At what shear strain between [11-20] and [1-100] does AlGa4P5 (R3m) arrive at a mean nearest-neighbour distance of 2.3421 Å, give or take 0.0010 Å? The search below answers this with PET-OMat-S+D3(BJ) calculations in UPET. Because runs can only be performed at 0, +2.25, +4.5 and +6.75 %, the question comes down to choosing among these settings.

At 0 %, the opening run comes out at 2.3568 Å. The search began at the edge of the range, where the result turned out too high. That narrowed the options to settings on one side only, and the following run, with +2.25 %, gives 2.3503 Å. Fitting a straight line to the last two points puts the target near +5.1 %. At +4.5 %, the nearest setting available, the result is 2.3426 Å. The result sits close enough to the target to count as a hit, and the search finishes after three runs.